For Bi4AsBrO4 (C2/m), the pressure giving a density of 8.823 g/cm³, within 0.020 g/cm³, is located through PBE calculations in Quantum ESPRESSO. The available settings are limited to 0, 0.5, 1 and 2 GPa. No other values can be run.

At 0 GPa, the result is 8.729 g/cm³. The value is too low. Since pressure raises the density, the next run uses 1 GPa, which gives 8.921 g/cm³.

From a straight line through the last two points, the target lies near 0.49 GPa. At 0.5 GPa, the nearest setting, the result is 8.830 g/cm³. With this result inside the tolerance, the search ends. It took three runs.